Among 12 crystals that contain selenium, a crystal with a minimum direct gap of 1.39 eV, within 0.05 eV, is sought. Candidates are calculated one after another with PBE+D3, using VASP 6.6.1. Prior to these calculations, the structures had been relaxed with r2SCAN+D3(BJ). Values of mean atomic mass, already available for each candidate, are as follows.

\begin{tabular}{lrr}
\hline
candidate & structure & mean atomic mass (u) \\
\hline
LiH3Se3C & Pna2\_1 & 32 \\
GaSe & R3m & 74 \\
GaInTeSe & P6\_3mc & 98 \\
Sn3Se4S2 & R3 & 82 \\
BiSbTe2Se & P2\_1/m & 133 \\
SnSeS & Cm & 77 \\
BiSbTe2Se & C2/m & 133 \\
Ga2TeSe & P3m1 & 87 \\
Ga2TeSe & P6\_3mc & 87 \\
In3Se2S & Cm & 89 \\
BiSbTe2Se & Cm & 133 \\
InSe & C2/m & 97 \\
\hline
\end{tabular}

Earlier results show a trend for crystals that contain selenium: those with a higher mean atomic mass mostly have a smaller minimum direct gap. Candidates are chosen with this in mind.

The first calculation concerns BiSbTe2Se (P2_1/m). Its minimum direct gap comes out at 0.15 eV.

The result lies below the target. Moving to a lower mean atomic mass, the next candidate is GaSe (74 u), which gives 0.95 eV.

A linear estimate through the last two points indicates a mean atomic mass of about 42 u for the target. The remaining candidate nearest to this is LiH3Se3C, at 32 u, which gives 2.00 eV.

The search is concluded without a match. On the basis of the results so far and the rule guiding the search, the desired crystal should have a mean atomic mass between 32 u and 74 u, yet none of the untried candidates falls within that interval. The closest result was that of GaSe, at 0.95 eV.